# Selection from crystals of space group P6_3/mcm by mean nearest-neighbour distance

Which of 9 crystals of space group P6_3/mcm has a mean nearest-neighbour distance of 2.5915 Å, within 0.0300 Å? We calculate the mean nearest-neighbour distance one candidate at a time with PBE+D3(BJ) in GPAW 26.7.0. The following table gives the known mean atomic mass of every candidate.

| candidate | mean atomic mass (u) |
|---|---|
| MoBr3 | 83.9 |
| HfCl3 | 71.2 |
| ZrCl3 | 49.4 |
| Ba3Si | 110.0 |
| RuBr3 | 85.2 |
| Ba3B | 105.7 |
| TiBr3 | 71.9 |
| Ba3C | 106.0 |
| Ba3Ge | 121.2 |

For crystals of space group P6_3/mcm, a larger mean nearest-neighbour distance has mostly been found together with a higher mean atomic mass, and the selection relies on this.

Starting with HfCl3, we obtain a mean nearest-neighbour distance of 2.5223 Å. To raise the result, the search moves to a higher mean atomic mass with TiBr3 (71.9 u), which gives 2.5612 Å. Since the value lies below the target, we choose MoBr3, a crystal with a higher mean atomic mass (83.9 u). It returns 2.5826 Å. This is the crystal sought, and the search ends after three runs.